I search 15 crystals that contain bismuth for a longitudinal speed of sound of 3.14 km/s, within 0.10 km/s. Each candidate gets its own SevenNet-l3i5 calculation in SevenNet 0.13.0.

The table below lists the mean nearest-neighbour distance of each candidate from earlier calculations.

| candidate | structure | mean nearest-neighbour distance (Å) |
|---|---|---|
| In2BiSe4 | P4/nnc | 2.6881 |
| BaRuBi2 | I4/mmm | 3.0908 |
| Ba2PbBiS6 | C2/m | 2.7516 |
| Pd3Bi2O2 | R-3m | 2.3329 |
| NaNb2BiO6 | Fm-3m | 2.1955 |
| AlBBiAs | P3m1 | 2.3019 |
| CuBiO2 | P4mm | 2.1234 |
| ScFeBi2O6 | R3 | 2.0969 |
| Al2Ga5BiO12 | R3 | 1.9540 |
| CuAuSnBi | P3m1 | 2.7359 |
| La2AlBiO6 | R-3 | 2.0829 |
| GaBiO3 | C2/m | 2.0512 |
| AlIn3Bi2P2 | R3m | 2.6941 |
| SnPbBi2O6 | R-3 | 2.2016 |
| LaAl2BiO6 | Fm-3m | 2.0589 |

Among crystals that contain bismuth, a larger mean nearest-neighbour distance mostly goes with a lower longitudinal speed of sound, according to earlier results. That guides which candidate I try. My first calculation is for ScFeBi2O6 and gives 4.66 km/s. That is too high, so I take a crystal with a larger mean nearest-neighbour distance next: Pd3Bi2O2, whose mean nearest-neighbour distance is 2.3329 Å. It gives 3.46 km/s. Since the result lies above the target, I pick AlIn3Bi2P2, whose mean nearest-neighbour distance is larger at 2.6941 Å. It gives 3.15 km/s. This meets the target 3.14 km/s within the tolerance, and the search ends with this crystal.